Out of 12 crystals that contain zirconium, the search looks for one with a Fermi velocity of 5.11 ×10⁵ m/s ± 0.20 ×10⁵ m/s. Each candidate is calculated in turn with PBEsol in FLEUR MaX-R8.1. All calculations start from structures previously relaxed with LDA. The candidates and their known mean atomic mass are as follows.

\begin{tabular}{lrr}
\hline
candidate & structure & mean atomic mass (u) \\
\hline
Zr2Cu & I4/mmm & 82.0 \\
Zr2Au & I4/mmm & 126.5 \\
ZrNbN2 & P4/mmm & 53.0 \\
Zr2Ag & I4/mmm & 96.8 \\
ZrTiN2 & R-3m & 41.8 \\
ZrS & P4/nmm & 61.6 \\
ZrTiN2 & P4/mmm & 41.8 \\
ZrGe & rock salt & 81.9 \\
ZrNbN2 & P3m1 & 53.0 \\
ZrN & rock salt & 52.6 \\
ZrTiGe2 & Amm2 & 71.1 \\
ZrTaN2 & P-6m2 & 75.0 \\
\hline
\end{tabular}

For crystals that contain zirconium, earlier results indicate that mean atomic mass and Fermi velocity mostly move in opposite directions. Candidates with a higher mean atomic mass are therefore expected to have a lower Fermi velocity.

1. The first calculation, for ZrTiN2 (R-3m), yields 6.99 ×10⁵ m/s.
2. To bring the result down, a crystal with a higher mean atomic mass is chosen, namely ZrS at 61.6 u, and it yields 5.23 ×10⁵ m/s.

This crystal is the one that was sought, and the search ends here.